Which of the 11 cadmium-doped crystals that contain oxygen reaches a change in volume per atom of 4.74 %, within 0.30 %, follows from calculations with PET-OMat-S in UPET, run for one candidate at a time. The table below lists the distance to the site's neighbours for each candidate, taken from earlier calculations.

```
candidate   crystal structure                      defect  mean distance to neighbours (Å)
CaTaAlO5                 C2/c  Cd-doped, cell of 32 atoms                           2.1183
SnO2                     Pbcn  Cd-doped, cell of 24 atoms                           2.2351
ScMnAsO                P4/nmm  Cd-doped, cell of 32 atoms                           2.4984
Li2Ta2PbO7             I4/mmm  Cd-doped, cell of 24 atoms                           2.2351
SrO                 rock salt  Cd-doped, cell of 32 atoms                           2.5630
NaGaSi2O6                C2/c  Cd-doped, cell of 40 atoms                           2.2683
InCuO2               P6_3/mmc  Cd-doped, cell of 32 atoms                           2.1265
NaCrO2                   C2/m  Cd-doped, cell of 32 atoms                           2.3629
AlCuO2                   R-3m  Cd-doped, cell of 28 atoms                           2.2275
Mg4ZnO5                  Immm  Cd-doped, cell of 50 atoms                           2.2663
KZn2BBr2O3                R32  Cd-doped, cell of 63 atoms                           2.1954
```

Earlier results for cadmium-doped crystals that contain oxygen show that those with a larger distance to the site's neighbours mostly have a smaller change in volume per atom. This guides the choice of candidates.

A calculation for Cd-doped InCuO2, the first candidate, gives a change in volume per atom of 1.60 %. The result falls short of the target. The search moves to a smaller distance to the site's neighbours and takes Cd-doped CaTaAlO5 (2.1183 Å), which gives 4.93 %. This crystal is the one the search looks for, so the search stops here.